Sought is the share of Ni replaced by Pt at which Ni4W (I4/m) has a lattice parameter a of 5.8882 Å, within 0.0300 Å. Calculations with PET-OMat-S in UPET 0.3.1 are used. Calculations can be carried out only at 0, 25, 50, 75 and 100 %.

At 75 %, a value of 6.1782 Å is obtained. Too high. A second run at 100 % is needed to establish the direction and gives 6.2944 Å. This moved away from the target, so the next run is made at 50 % on the other side, yielding 6.0478 Å. From a straight line through the last two results, the target is expected at about 18 %. The run at 25 %, the nearest possible, gives 5.9003 Å. With this, 5.8882 Å is matched within the tolerance after four runs, and the search is closed.